We ask at which strain along [1-100] under uniaxial stress the volume per atom of CuCl (wurtzite) reaches 20.81 Å³, within 0.01 Å³. GFN1-xTB calculations in tblite answer this. Calculations are available only at -2, -1, 0, +1 and +2 %.

The first run, at 0 %, gives 20.91 Å³. The current result is too high. It is known that stretching a crystal usually gives it more volume. The search therefore moves to −2 %, which gives 20.81 Å³. This value is close enough to 20.81 Å³. The search is complete after two runs.